### Searching crystals of the CsCl type that contain zinc for a target Fermi velocity

We search 10 crystals of the CsCl type that contain zinc for a Fermi velocity of 4.01 ×10⁵ m/s, within 0.30 ×10⁵ m/s, calculating one candidate at a time with PBEsol in GPAW 26.7.0. Known from earlier work, the mean nearest-neighbour distance of each candidate is shown below.

<table>
<tr><th>candidate</th><th>mean nearest-neighbour distance (Å)</th></tr>
<tr><td>ZnCo</td><td>2.455</td></tr>
<tr><td>ZnFe</td><td>2.493</td></tr>
<tr><td>BaZn</td><td>3.462</td></tr>
<tr><td>ZrZn</td><td>2.849</td></tr>
<tr><td>ZnAl</td><td>2.727</td></tr>
<tr><td>ZnRe</td><td>2.602</td></tr>
<tr><td>LuZn</td><td>2.971</td></tr>
<tr><td>NaZn</td><td>3.066</td></tr>
<tr><td>ZnIr</td><td>2.591</td></tr>
<tr><td>ZnRh</td><td>2.581</td></tr>
</table>

Among crystals of the CsCl type that contain zinc, a larger mean nearest-neighbour distance has mostly gone with a higher Fermi velocity in earlier results, and the search uses this. For ZrZn, calculated first, the result is 3.32 ×10⁵ m/s. The last value is too low. A larger mean nearest-neighbour distance points to LuZn, at 2.971 Å, which gives 4.12 ×10⁵ m/s. With a value this close to the target of 4.01 ×10⁵ m/s, this crystal is the answer, found after two runs.